Using HSE06@PBE in GPAW, we look for the thickness of a film with (110) faces at which the ionisation energy of GaAs (zinc blende) equals 5.267 eV to within 0.007 eV. Keep in mind that the geometries come from a PBE relaxation carried out beforehand. Keep in mind that calculations are available only at 4.1, 8.2, 12.2 and 16.3 Å, so the answer has to be one of these settings.

The calculation at 8.2 Å comes out at 5.331 eV.

The value is above the target. With only one point we cannot yet tell the direction, so we try 12.2 Å, which gives 5.271 eV.

This meets the target of 5.267 eV within the tolerance, so no further runs are needed.